## Setting the lattice parameter c of Al2GaInN4 (P-42m) by means of pressure

At which pressure does the lattice parameter c of Al2GaInN4 (P-42m) come to 4.536 Å, within 0.004 Å? The search answers this with PBE calculations in VASP. Calculations are available only at 0, 2.5, 5 and 7.5 GPa.

At 0 GPa, the first run gives 4.593 Å. A result that is too high calls for a change of setting. The change is chosen because pressure usually shortens the lattice parameters. 5 GPa is taken next. It yields 4.548 Å.

By a straight line through the last two results, the target lies at about 6.3 GPa. Of the available settings, 7.5 GPa is nearest. It yields 4.527 Å. Settings 5 GPa and 7.5 GPa are neighbours. One result lies above 4.536 Å, the other below it. Both are outside the tolerance. The closer result belongs to 7.5 GPa and is 4.527 Å. A linear estimate places the target at about 6.4 GPa.